Which biaxial strain in the (001) plane gives CdSnSb2 (I-42d) the wanted in-plane stress

Target: an in-plane stress of 0.830 GPa for CdSnSb2 (I-42d), within 0.080 GPa. The biaxial strain in the (001) plane is varied. Runs use PET-MAD-S 1.6 in UPET 0.3.1. Runs are available only at -1.5, -0.75, +0.75 and +1.5 %.

Run 1 at +0.75 % gives 0.447 GPa.

Current value: too low. It is known that more stretching needs more tensile stress. That points to +1.5 %, which gives 0.844 GPa.

That is close enough to 0.830 GPa. Search done after two runs.

Interpolating between the runs gives about +1.474 % for exactly 0.830 GPa.